# Tuning the bulk modulus of YCu (CsCl type) through the share of Y replaced by Sc

The aim of this part of the work was to locate the share of Y replaced by Sc for which the bulk modulus of YCu (CsCl type) equals 79.9 GPa within a tolerance of 0.6 GPa. The calculations were carried out with PBEsol in the unnamed code. Since runs are possible only at 0, 25, 50, 75 and 100 %, the answer is restricted to these values.

The search started from 75 %, which gives a value of 91.8 GPa. As this exceeds the target and the direction of the dependence was not yet known, we made a second run at 50 % and obtained 86.4 GPa. From a linear estimate through the previous two runs, the target should lie at about 20 %. The closest setting that can be used is 25 %, and it gives 81.8 GPa. Because the value moved towards the target but fell short, we went on to 0 %, where the calculation yields 78.6 GPa. The search ended without a suitable setting. The results for the neighbouring settings 0 % and 25 % bracket the target of 79.9 GPa, but neither lies within the tolerance. The closer of the two is 0 %, at 78.6 GPa, and linear interpolation between them places the target at about 10 %.